This section looks for the share of Sn replaced by Ge at which the mean nearest-neighbour distance of Sn4Se3S5 (single layer) comes to 2.49 Å (to within 0.01 Å). The calculations use PBEsol in VASP. Only the settings 0, 25, 50, 75 and 100 % are available for calculation.

A first calculation at 25 % yields 2.54 Å. This is above the target. With only one result, the direction is not yet known, so a second run at 0 % is needed. It yields 2.60 Å. Drawing a straight line through the last two results, we expect the target at about 46 %. The nearest setting we can use is 50 %. It gives 2.48 Å. That is close enough to the target to count, and the search ends here.